MgCu2SnS4 (I-4): the biaxial strain in the (001) plane for a given mean nearest-neighbour distance

Wanted is the biaxial strain in the (001) plane at which the mean nearest-neighbour distance of MgCu2SnS4 (I-4) comes to 2.3530 Å, give or take 0.0006 Å. The answer comes from calculations with PET-MAD-S 1.6 in UPET. Results can be obtained at 0, +1, +2 and +3 % only.

The search begins at 0 %, which gives 2.3407 Å. So far the value is too low. It is known that stretching a crystal usually moves its atoms apart. This points to +2 % as the next setting. The result is 2.3491 Å. The linear estimate from the last two runs is about +2.9 %. The next run uses the nearest available setting, +3 %, and gives 2.3532 Å. This meets the target of 2.3530 Å. The search took three runs.